**Adjustment of biaxial strain in the (001) plane to reach the required mean nearest-neighbour distance of In2TeS (Fmmm)**

For In2TeS (Fmmm), the biaxial strain in the (001) plane was sought at which the mean nearest-neighbour distance equalled 2.8551 Å to within 0.0005 Å. All runs used MACE-MPA-0 in MACE. No runs could be made outside the settings -1, -0.5, 0, +0.5 and +1 %.

At 0 %, the initial run yielded 2.8576 Å.

Because stretching a crystal usually moves its atoms apart, and because the value so far was too high, the search continued with -0.5 %. This run gave 2.8553 Å.

The tolerance was met, and the search ended here.